### Screening crystals with the fcc structure for a target Debye temperature

This memo tracks a search over 14 crystals with the fcc structure. Target Debye temperature: 275.8 K, within 10.0 K. Runs use SevenNet-l3i5 in SevenNet 0.13.0, one crystal at a time. Earlier runs already give the mean nearest-neighbour distance for all candidates. See the table.

| candidate | mean nearest-neighbour distance (Å) |
|---|---|
| Th | 3.568 |
| Rh | 2.721 |
| Mg | 3.192 |
| Au | 2.949 |
| Tc | 2.746 |
| Ni | 2.484 |
| Ir | 2.741 |
| Co | 2.492 |
| Cu | 2.555 |
| Ti | 2.905 |
| Sr | 4.263 |
| Pt | 2.812 |
| Al | 2.856 |
| Pd | 2.796 |

Guide for the choice: among crystals with the fcc structure, a larger mean nearest-neighbour distance has mostly come with a lower Debye temperature in earlier results. We start with Cu. Result: 313.2 K. Above target. Next candidate: Rh, whose mean nearest-neighbour distance is larger at 2.721 Å. Result: 401.8 K. The run on Rh did not follow the mean nearest-neighbour distance trend. The result moved away from the target. The search goes on. To lower the result, Mg is taken next, with a larger mean nearest-neighbour distance of 3.192 Å. It gives 269.2 K. That matches the target of 275.8 K. This is the crystal sought.